The task was to find the pressure that brought the volume per atom of V12AlSn3 (Pmmm) to 14.5 Å³, within 0.1 Å³. Calculations were done with PET-OMat-S in UPET. Runs were possible only at 0, 5, 10 and 20 GPa.

We started at 0 GPa, which gave 15.0 Å³.
The value was too high. Since pressure lowers the volume per atom, the next run used 10 GPa, which gave 14.1 Å³.
Following a straight line through the previous two runs to about 5.6 GPa, we ran at the nearest setting, 5 GPa, and obtained 14.5 Å³.
That result lay close enough to the target of 14.5 Å³, so no further runs were made.